I searched for the biaxial strain in the (001) plane that gives FeHSe2 (Pnnm) a density of 6.12 g/cm³, accepting a deviation of 0.01 g/cm³. All runs used PET-OMat-S with UPET. Please keep in mind that only 0, +0.8, +1.6 and +2.4 % can be computed. Intermediate settings are not accessible.

At 0 %, the calculation gives 6.33 g/cm³. Because stretching a crystal usually lowers its density, and the current value is too high, the appropriate next step is +0.8 %. The run there gives 6.26 g/cm³. Drawing a straight line through the two most recent points puts the target near +2.40 %, so the next run is at +2.4 %, the closest setting available, and it yields 6.12 g/cm³. This meets the target within the tolerance. The search is complete after three runs.